Calculations with r2SCAN in VASP 6.6.1 were made to find at which share of Si replaced by Al the lattice parameter a of NiRuSi2 (Pmn2_1) would come to 3.0215 Å, with a tolerance of 0.0006 Å. No settings other than 0, 6.25, 12.5 and 25 % could be used for the runs.

Starting at 6.25 %, the calculation gave 3.0291 Å. The value was too high. Since one run alone did not indicate the direction, a second one followed at 0 %, giving 3.0342 Å. A straight line through the last two runs reached the target at about 15.6 %. The nearest available setting was 12.5 %, which gave 3.0287 Å. A linear estimate from the last two runs placed the target near 28.9 %. The run was made at the nearest available setting, 25 %, and gave 3.0217 Å. This result met the target of 3.0215 Å within the tolerance, which ended the search after four runs.